At which biaxial strain in the (0001) plane does the elastic constant C13 of GaBP2 (R3m) come to 45.82 GPa, within 0.70 GPa? This is answered with calculations using PBE+D3(BJ) in Quantum ESPRESSO 7.5. At settings other than 0, +1, +2 and +3 %, no runs could be done.

The first run, at +2 %, gives 39.78 GPa.
This is too low, and one run does not show which way to go, so a second run is made at +1 %. It gives 43.84 GPa.
This moved toward the target without reaching it, so we go further to 0 %, which gives 47.54 GPa.
The target of 45.82 GPa lies between the results for 0 % and +1 %, which are neighbours among the available settings. Neither result is within the tolerance, so the search found no matching setting. The nearest is 0 % at 47.54 GPa, and linear interpolation puts the target at about +0.5 %.